We look for the biaxial strain in its plane that brings the minimum direct gap of WMoSe4 (single layer) to 1.562 eV (tolerance 0.010 eV), using r2SCAN in VASP. Runs are possible only at 0, +1, +2 and +3 %.

Starting at +3 %, the calculation returns 1.275 eV. The first run sits at an end of the available range, and its value is too low. This leaves settings on one side only. The next run uses +2 % and gives 1.367 eV.

The last two runs, joined by a straight line, point to about −0.1 %. The next run, at 0 %, the nearest available setting, gives 1.562 eV. The result is close enough to the target of 1.562 eV. The search stops here.

The table below lists all runs in the order in which they were made.

\begin{tabular}{lr}
\hline
strain (\%) & minimum direct gap (eV) \\
\hline
3 & 1.275 \\
2 & 1.367 \\
0 & 1.562 \\
\hline
\end{tabular}